This entry searches 11 crystals of space group P-43m that contain phosphorus for a maximum zone-centre phonon frequency without LO shift of 435 cm⁻¹ within 6 cm⁻¹, calculating one candidate at a time by PBEsol in VASP.

For each candidate, the table gives its bulk modulus from earlier calculations.

```
candidate  bulk modulus (GPa)
In4Sb3P                  47.5
Ga4AsP3                  81.0
Sn3P4                    43.3
AlIn3P4                  71.6
Al4AsP3                  83.1
Al3GaP4                  86.5
B4PN3                   289.7
In4BiP3                  55.6
In4AsP3                  63.8
SrLiIn3P4                52.5
In4SbP3                  58.5
```

Earlier results for crystals of space group P-43m that contain phosphorus show that those with a higher bulk modulus mostly have a higher maximum zone-centre phonon frequency without LO shift, and I use this to guide the choice. SrLiIn3P4 comes first and gives 403 cm⁻¹. Since the result lies below the target, I choose a candidate with a higher bulk modulus. It is In4AsP3 (63.8 GPa), and the result is 310 cm⁻¹. The result for In4AsP3 moved away from the target, against the rule of thumb, so bulk modulus is not all that counts. I continue the search. To bring the value up I take Al3GaP4, whose bulk modulus of 86.5 GPa is higher. It yields 434 cm⁻¹. So this is the crystal the search was meant to find.